Which share of Sb replaced by As gives Ga2SbP (P-4m2) a transverse speed of sound of 2.92 km/s, to a tolerance of 0.02 km/s? Runs with PET-OMAD-S in UPET 0.3.1 settle the question. The settings open to calculation are restricted to 0, 33.3, 66.7 and 100 %.

At 66.7 %, the starting point, the result is 2.85 km/s. The value falls short of the target. As one run does not reveal the direction, 33.3 % is tried next, giving 2.73 km/s.

A straight line through the last two runs reaches the target at about 86 %. The nearest available setting, 100 %, gives 2.92 km/s. The result meets the target within the tolerance, and the search stops here, after three runs.

All runs are summarised in the table below, in chronological order.

| share replaced (%) | transverse speed of sound (km/s) |
|---|---|
| 66.7 | 2.85 |
| 33.3 | 2.73 |
| 100 | 2.92 |